To determine at which pressure the density of RbIO4 (F-43m) comes to 3.91 g/cm³ (within 0.05 g/cm³), we performed a series of AM05 calculations with SIESTA 5.4.2. Runs can be carried out only at 0, 1.5, 3 and 6 GPa, with no intermediate settings.

The search starts at 0 GPa with a result of 3.02 g/cm³. With the current value too low, the choice of the next setting follows from the fact that pressure raises the density. Accordingly, 3 GPa is calculated next and yields 3.63 g/cm³.

This moves toward the target without reaching it, and the next run, further on at 6 GPa, yields 3.94 g/cm³. The value is within the tolerance, which ends the search.